Sought is the crystal among 12 crystals of space group R3m that contain selenium with a formation energy of -0.222 eV/atom, within 0.020 eV/atom. The formation energy is calculated one candidate at a time with rev-vdW-DF2 in Quantum ESPRESSO.

Known values of the mean atomic mass for all candidates are as follows.

<table>
<tr><th>candidate</th><th>mean atomic mass (u)</th></tr>
<tr><td>Ga2SeS</td><td>62.6</td></tr>
<tr><td>SnPbTeSe2</td><td>122.3</td></tr>
<tr><td>MgPbSeS</td><td>85.6</td></tr>
<tr><td>ZnSnTeSe</td><td>97.7</td></tr>
<tr><td>Ge4SnTe4Se</td><td>99.9</td></tr>
<tr><td>Ge2BiSbSe5</td><td>96.8</td></tr>
<tr><td>ScGe2BiSe5</td><td>88.2</td></tr>
<tr><td>SnPbSeC</td><td>104.2</td></tr>
<tr><td>InSbTe2Se</td><td>114.2</td></tr>
<tr><td>ZnSnSeS</td><td>73.8</td></tr>
<tr><td>Sb2TeSe2</td><td>105.8</td></tr>
<tr><td>GePbSe3</td><td>103.3</td></tr>
</table>

For crystals of space group R3m that contain selenium, earlier calculations indicate that the formation energy is mostly higher where the mean atomic mass is higher. Candidates are selected with this in mind.

First, ZnSnTeSe is calculated. Its formation energy is -0.420 eV/atom.

This is too low, so a crystal with a higher mean atomic mass is taken next: Sb2TeSe2, with 105.8 u. It gives -0.221 eV/atom.

The crystal sought is thus identified after two runs.